The task is to find, among 8 crystals of space group P-3m1, one with a density of states near the Fermi level of 0.595 states/eV per atom ± 0.050 states/eV per atom. Candidates are calculated one after another with MS-B86bl in VASP.

Earlier calculations give the volume per atom for every candidate, as the following table shows.

<table>
<tr><th>candidate</th><th>volume per atom (Å³)</th></tr>
<tr><td>Pr2TeO2</td><td>21.22</td></tr>
<tr><td>Pr2SeO2</td><td>19.48</td></tr>
<tr><td>Ti4W5</td><td>15.92</td></tr>
<tr><td>W5Mo4</td><td>15.68</td></tr>
<tr><td>TaNbN2</td><td>10.79</td></tr>
<tr><td>Ta4W5</td><td>16.50</td></tr>
<tr><td>Nb4W5</td><td>16.55</td></tr>
<tr><td>Al4W5</td><td>15.34</td></tr>
</table>

Among crystals of space group P-3m1, a larger volume per atom has mostly gone together with a higher density of states near the Fermi level in earlier results. The search uses this as a guide.

The first run is for W5Mo4 and gives 0.502 states/eV per atom. The result lies below the target, which points to a larger volume per atom. The next candidate is Ta4W5, with 16.50 Å³, and it gives 0.610 states/eV per atom. The deviation is within the tolerance. The crystal sought has therefore been found after two runs.